## Finding the strain along [1-100] under uniaxial stress that brings HfVCN (R3m) to a chosen mean nearest-neighbour distance

We look for the strain along [1-100] under uniaxial stress that brings the mean nearest-neighbour distance of HfVCN (R3m) to 2.1420 Å, within 0.0008 Å, using PET-MAD-S 1.6 calculations in UPET. Each candidate setting must come from this list: -1.5, -0.75, 0, +0.75 and +1.5 %.

At 0 %, the calculation returns 2.1504 Å.

So far the result is too high, and physics points the way: stretching a crystal usually moves its atoms apart. The search therefore tries -1.5 % and obtains 2.1340 Å.

Drawing a straight line through the two latest points puts the target near -0.77 %. At -0.75 %, the nearest setting we can use, the value is 2.1421 Å.

That is within the tolerance, so the search stops here.